# Looking through crystals of space group Pm for a wanted longitudinal speed of sound

Aim: among 10 crystals of space group Pm, find one with a longitudinal speed of sound of 6.199 km/s (tolerance 0.100 km/s). Each candidate is calculated in turn with MACE-MPA-0, using MACE.

Mean nearest-neighbour distance for each candidate, from earlier calculations:

| candidate | mean nearest-neighbour distance (Å) |
|---|---|
| Ti2V2CN | 2.02 |
| GaIn2Sb3 | 2.76 |
| Ti3PdSi2Ge2 | 2.55 |
| Cd4Te2SeS | 2.68 |
| Ti3CoSi4 | 2.43 |
| Zr4W3MoSi8 | 2.49 |
| Ni3RuSi4 | 2.33 |
| ZnCdSn2O4 | 2.11 |
| ZrHfTi2Mo2N6 | 2.11 |
| Co2NiPdGe4 | 2.38 |

In earlier results for crystals of space group Pm, a lower longitudinal speed of sound was mostly found together with a larger mean nearest-neighbour distance. This steers the choice. For Ti3CoSi4, taken first, the calculated longitudinal speed of sound is 7.151 km/s. Going to a larger mean nearest-neighbour distance because the value is too high: Ti3PdSi2Ge2, mean nearest-neighbour distance 2.55 Å, result 5.067 km/s. Linear estimate from the last two results: target near a mean nearest-neighbour distance of 2.48 Å. Closest remaining candidate is Zr4W3MoSi8 (2.49 Å). Result: 5.942 km/s. Stopping the search here. Judging by the results and the rule behind the search, the wanted mean nearest-neighbour distance should lie between 2.43 Å and 2.49 Å, and there is no untried candidate in that range. Closest so far is Zr4W3MoSi8 at 5.942 km/s, against a target of 6.199 km/s.